For GaAs (wurtzite), we search for the strain along [1-100] under uniaxial stress that gives a volume per atom of 22.41 Å³ within 0.01 Å³, calculating each setting with Tersoff in LAMMPS 22 Jul 2025. Keep in mind that calculations are available only at -2.4, -1.6, -0.8 and 0 %, so the answer has to be one of these settings.

We start at −2.4 % and obtain 22.33 Å³. So far the result is too low. Recall that stretching a crystal usually gives it more volume. Following that, we try −1.6 % next and obtain 22.41 Å³. The result lies within the tolerance, and we are done.